At what biaxial strain in the (001) plane does the mean nearest-neighbour distance of Ti3VSi8 (Amm2) come to 2.446 Å, within 0.002 Å? This is answered by calculations with r2SCAN, carried out in VASP. The settings covered by the runs are -2.4, -1.6, -0.8 and 0 %. No other settings can be checked with this data.

A first run is made at −0.8 %. It gives 2.460 Å. Because stretching a crystal usually moves its atoms apart, a value that is too high tells us which side to search next. The next setting is −2.4 %, with a result of 2.431 Å. From a straight line through the last two points, the target lies at about −1.57 %. The run at −1.6 %, which is closest to that, gives 2.445 Å. Since this falls within the tolerance, the search is complete.

The runs described above are summarised in the table below, in the order in which they were performed.

```
strain (%)  mean nearest-neighbour distance (Å)
−0.8                                      2.460
−2.4                                      2.431
−1.6                                      2.445
```